# Strain along [100] under uniaxial stress as a control on the minimum direct gap of Sr2MgMoO6 (I4/m)

For Sr2MgMoO6 (I4/m), the question is which strain along [100] under uniaxial stress yields a minimum direct gap of 2.281 eV within 0.004 eV. Calculations with optB86b-vdW, carried out in VASP 6.6.1, provide the answer. Before these calculations, the crystal structures had been relaxed with PBEsol. It should be kept in mind that the calculations were restricted to -2.4, -1.2, 0, +1.2 and +2.4 %.

The first run, at 0 %, gives 2.311 eV. The value lies above the target. Since one run alone cannot show the direction, we try -2.4 % next and obtain 2.342 eV. A linear estimate from the last two results places the target near +2.3 %. We therefore run at +2.4 %, the closest available setting, and obtain 2.254 eV. A straight line through the last two runs reaches the target at about +0.9 %. The nearest available setting is +1.2 %, which gives 2.280 eV. With the result now inside the tolerance, the search ends. It required four runs in all.